### The net spin moment per atom across crystals of space group P3m1: a search for a set value

This search looks for a crystal with a net spin moment per atom of 0.27 μB, within 0.06 μB, among 14 crystals of space group P3m1. Each candidate is calculated separately with r2SCAN as implemented in VASP 6.6.1. Before these calculations, all structures were relaxed with PBE. The table below lists the density of states near the Fermi level of each candidate, taken from earlier calculations.

```
candidate    DOS within 0.2 eV of the Fermi level (states/eV per atom)
FeNi2Rh                                                           1.07
Co3Cu2                                                            0.63
EuSnPN                                                            0.80
FeCoPt                                                            0.83
NbCrW3N5                                                          0.48
CoNi2Ir3Si3                                                       0.62
Co2AgIr                                                           0.73
MgCuO2                                                            0.43
CoNiPd                                                            1.07
VSnPbC                                                            0.53
Fe2Co7Pd                                                          0.80
InCoAu2Bi                                                         0.58
LaTiO3                                                            0.42
FeCo2Ni                                                           0.62
```

For crystals of space group P3m1, earlier results indicate that the net spin moment per atom is mostly larger where the density of states near the Fermi level is higher. This trend is used to select the next candidate.

The first candidate is Fe2Co7Pd, with a calculated net spin moment per atom of 1.85 μB.

Since the value exceeds the target, the search moves to a lower density of states near the Fermi level and takes LaTiO3 (0.42 states/eV per atom). Its result is 0.20 μB.

The last two results, taken on a straight line, reach the target at a density of states near the Fermi level of approximately 0.44 states/eV per atom. The candidate closest to this value is MgCuO2 (0.43 states/eV per atom), for which the result is 0.25 μB.

This meets the target within the tolerance, and the crystal sought is thus identified.